Candidates among crystals of space group P-3m1 for a wanted density

The question was which of these 13 crystals of space group P-3m1 has a density of 12.37 g/cm³, give or take 0.30 g/cm³. I ran the candidates one by one with PBEsol in VASP 6.6.1.

For guidance I used the mean atomic mass, which is known for all of them:

| candidate | mean atomic mass (u) |
|---|---|
| HfAl2Ru3 | 89.3 |
| BaHg2P2 | 120.1 |
| Zn2BeCu3 | 55.1 |
| HfTa2N3 | 97.1 |
| In3Pt2 | 146.9 |
| Ce2ZrSe6 | 93.9 |
| TiNbPb2Se6 | 102.9 |
| Ti2O3 | 28.7 |
| PdPtSe2 | 114.9 |
| LuMg3Sc2 | 56.3 |
| TiTa2C3 | 74.3 |
| CsAu3S2 | 131.3 |
| LaScAl2O6 | 33.4 |

Among crystals of space group P-3m1, a higher mean atomic mass mostly goes with a higher density. That guides the choice here.

First up was LaScAl2O6. The result was 4.71 g/cm³. The value was too low, so the next candidate needed a higher mean atomic mass. BaHg2P2 has 120.1 u. Its result was 8.02 g/cm³. That falls short. A crystal with a higher mean atomic mass should help, so I ran In3Pt2, whose mean atomic mass is 146.9 u. It gave 12.30 g/cm³. That matches 12.37 g/cm³ within the tolerance. This is the one. It took three runs.